## Adjustment of the density of SrWO4 (I4_1/a) by variation of biaxial strain in the (110) plane

The aim is to find the biaxial strain in the (110) plane at which the density of SrWO4 (I4_1/a) reaches 6.72 g/cm³, within 0.01 g/cm³. This is determined by calculations with PBEsol in Quantum ESPRESSO 7.5. Of all conceivable settings, runs are possible only at -3.6, -2.4, -1.2 and 0 %.

The first setting tested was 0 %, giving 6.45 g/cm³. Because stretching a crystal usually lowers its density, a result that is too low indicates on which side the next setting lies. −2.4 % was therefore run, giving 6.64 g/cm³.

From a straight line through the last two points, the target is expected at approximately −3.4 %, so the nearest available setting, −3.6 %, was used next, giving 6.72 g/cm³. The target of 6.72 g/cm³ is thereby met within the tolerance, and the search was stopped.